### Matching a required band gap within crystals of four elements

A band gap of 1.774 eV, to within 0.200 eV, is sought among 16 crystals of four elements. One candidate at a time is calculated with revPBE in GPAW. The geometries used here had been relaxed with PBEsol. Each candidate is listed with its mean atomic mass, which is known beforehand.

```json
[
  {"candidate": "GeSnPbC (P3m1)", "mean atomic mass (u)": 102.6},
  {"candidate": "Sc2AgGeN4 (P-6m2)", "mean atomic mass (u)": 40.8},
  {"candidate": "Sc2AlGaO6 (P-6m2)", "mean atomic mass (u)": 28.3},
  {"candidate": "Sr2TiRuO6 (P4/mmm)", "mean atomic mass (u)": 42.0},
  {"candidate": "ScInBN3 (Cm)", "mean atomic mass (u)": 35.4},
  {"candidate": "TiSiSn2O8 (I-4m2)", "mean atomic mass (u)": 36.8},
  {"candidate": "TiFe2PbO6 (R3)", "mean atomic mass (u)": 46.3},
  {"candidate": "Sr2HfTiO6 (P4/mmm)", "mean atomic mass (u)": 49.8},
  {"candidate": "CoPtRuSi6 (P3m1)", "mean atomic mass (u)": 58.2},
  {"candidate": "LuGa2InO6 (P-3m1)", "mean atomic mass (u)": 52.5},
  {"candidate": "Ta3V3GaGe (R3)", "mean atomic mass (u)": 104.8},
  {"candidate": "Al2SiGeO7 (Cm)", "mean atomic mass (u)": 24.2},
  {"candidate": "Ca2TaGaN4 (P4mm)", "mean atomic mass (u)": 48.4},
  {"candidate": "Ba2TiNbTe6 (P-3m1)", "mean atomic mass (u)": 118.1},
  {"candidate": "AlInCu2O4 (P2/m)", "mean atomic mass (u)": 41.6},
  {"candidate": "ScGaAs2O8 (P-4)", "mean atomic mass (u)": 32.7}
]
```

Among crystals of four elements, those with a higher mean atomic mass have mostly been found to have a smaller band gap. The choice is guided accordingly. The first candidate is TiFe2PbO6, and its band gap comes out as 0.824 eV. The value falls short of the target. Next, Sc2AlGaO6 is chosen for its lower mean atomic mass (28.3 u), and 3.350 eV is obtained. By a straight line through the last two points, the target lies near a mean atomic mass of 39.5 u. Sc2AgGeN4, with 40.8 u, comes closest and gives 0.000 eV. A straight line through the last two results puts the target at a mean atomic mass of about 34.2 u. Of the remaining candidates, ScInBN3 comes nearest (35.4 u) and gives 1.727 eV. This is the crystal that was sought, and the search ends after four runs.